### Searching crystals that contain arsenic for a given Young's modulus

The task is to find, among 16 crystals that contain arsenic, a crystal whose Young's modulus is 59 GPa within 3 GPa. I run PET-MAD-S 1.6+D3(BJ) in UPET for one candidate after another.

For each candidate, the volume per atom is known from earlier work, and I collect the values in the following table.

| candidate | structure | volume per atom (Å³) |
|---|---|---|
| Al5In3As2P6 | C2 | 22.593 |
| GaInAs2 | Amm2 | 25.132 |
| AlGaIn2As4 | Pmm2 | 25.138 |
| In4AsP3 | I2_12_12_1 | 25.991 |
| Al4GaAs5 | Cm | 22.553 |
| Al3Sb2As | P3m1 | 26.854 |
| Al2AsPSe4S4 | P2 | 26.335 |
| In3AsP2 | Imm2 | 26.212 |
| Al2AsPSe4S4 | P-4 | 26.287 |
| Y5AlAs6 | P-6m2 | 28.761 |
| AlAsSe2S2 | P-4 | 26.800 |
| GaIn4As5 | Imm2 | 26.826 |
| Al2SbAs | P-4m2 | 25.727 |
| AlGa4Sb3AsP | P1 | 25.349 |
| In3SbAsP | Pm | 29.009 |
| In5As3P2 | Imm2 | 26.910 |

Among crystals that contain arsenic, earlier results show that a larger volume per atom mostly comes with a lower Young's modulus. So I use the volume per atom to decide which candidate to try.

For AlGa4Sb3AsP, the first candidate, I get a Young's modulus of 90 GPa. Since the value is too high, I move to Al3Sb2As, whose volume per atom is larger at 26.854 Å³. The result is 78 GPa. The result is above the target. I therefore choose Y5AlAs6, with a larger volume per atom of 28.761 Å³, and get 44 GPa. This is too low, so I take a crystal with a smaller volume per atom next: In5As3P2, whose volume per atom is 26.910 Å³. It gives 68 GPa. After four runs, I have not found the crystal I am looking for. The results so far and the rule that guided the search put its volume per atom between 26.910 Å³ and 28.761 Å³, but none of the candidates I have not yet tried falls in that range. The closest result was for In5As3P2, at 68 GPa.